# Share of As replaced by P as a control on the density of GaAlAs2 (P-4m2)

Using PET-OMat-S in UPET 0.3.1, we searched for the share of As replaced by P giving a density of 3.188 g/cm³ for GaAlAs2 (P-4m2), to within 0.060 g/cm³. The available runs covered 0, 25, 50, 75 and 100 % and no other settings.

The first run, at 25 %, gave 4.068 g/cm³. The value was above the target, and the direction was not yet known, so we tried 0 % next. This gave 4.323 g/cm³. The direction was wrong, so we turned to 50 % on the opposite side. This gave 3.790 g/cm³. The last step went the right way but not far enough, so the next run was at 100 %. It gave 3.154 g/cm³. This met the target of 3.188 g/cm³ within the tolerance after four runs in total. Interpolated between the runs, 3.188 g/cm³ itself corresponded to about 97.3 %.